So, for ScN (rock salt): which share of Sc replaced by Y brings its shear modulus to 135.3 GPa, to within 2.0 GPa? We'll work it out with PBEsol, using SIESTA. We can only run it at 0, 25, 50, 75 and 100 %, so those are the settings to pick from.

Our first run is at 100 %, and it comes out at 129.5 GPa. Here the first run already used the outermost setting and landed too low. With only one side left to try, we take 75 %, and the result is 134.7 GPa. This result meets the target within the tolerance, and with two runs made, we're finished.